Which of 9 crystals of four elements has a band gap of 0.9 eV, within 0.1 eV? To answer this, we calculated the band gap of the candidates one at a time, with LDA in SIESTA. Before these calculations, the crystal structures had been relaxed with PBE. For each candidate we already had the mean atomic mass, as shown in the following table.

| candidate | mean atomic mass (u) |
|---|---|
| BaHfAl2O6 (Imm2) | 46.58 |
| SrYGaO4 (I4mm) | 44.32 |
| Ba2TaBiO6 (P4/mmm) | 76.06 |
| Si3Ge3SnC (Cm) | 54.11 |
| Sc2AlInN4 (C2/m) | 35.97 |
| Mg4Te2SeS (Imm2) | 57.93 |
| MgCd2SeS2 (P3m1) | 65.37 |
| Ta2NbCN2 (Amm2) | 82.47 |
| Fe3Co4Ni2Si3 (P-3m1) | 50.41 |

Among crystals of four elements, a higher mean atomic mass has generally gone together with a smaller band gap in earlier results, so the search was steered accordingly. The search opened with Ba2TaBiO6, which gave 0.0 eV. The result was too low. We therefore chose a candidate with a lower mean atomic mass, Mg4Te2SeS with 57.93 u, and obtained 0.8 eV. This is the crystal that was sought, so the search ended here after two runs.